Among 12 films that contain oxygen, the task is to find a crystal whose ionisation energy is 8.274 eV to within 0.200 eV. The ionisation energy is calculated with PBE+D3(BJ), in Quantum ESPRESSO, candidate by candidate. Each structure had first been relaxed with PBEsol. Earlier calculations give the following band gap for each candidate.

| candidate | crystal structure | film | band gap (eV) |
|---|---|---|---|
| Al2O3(10-11) | R-3c | 7.9 Å | 3.796 |
| SiO2(0001) | P3_121 | 9.1 Å | 3.681 |
| GeO2(100) | rutile | 4.4 Å | 2.702 |
| LaAlO3(11-20) | R-3c | 10.7 Å | 3.823 |
| Li2Ga2S3O(11-20) | – | 8 Å, O at the surface | 2.288 |
| SiGeO4(100) | P2_1 | 4.4 Å | 4.268 |
| ZnO(10-10) | wurtzite | 11.2 Å | 0.946 |
| RbSO2F(001) | P2_1/m | 20.4 Å | 4.067 |
| BaSrO4(100) | Pmn2_1 | 10.1 Å | 2.388 |
| Ba2CaB2O6(100) | C2/m | 12.6 Å | 2.956 |
| CaLi2GeO4(100) | I-42m | 12.8 Å | 3.613 |
| MgZnO2(010) | Pmmn | 8.5 Å | 2.311 |

Among films that contain oxygen, a larger band gap has mostly gone with a higher ionisation energy in earlier results. The choice follows this.

Starting with Li2Ga2S3O(11-20), the calculated ionisation energy is 5.764 eV. The last result is too low, so a crystal with a larger band gap comes next: Al2O3(10-11), at 3.796 eV. It gives 7.275 eV. The result falls short, so a larger band gap is tried: SiGeO4(100), at 4.268 eV, gives 8.344 eV. The result is close enough to the target, and the search among crystals stops here.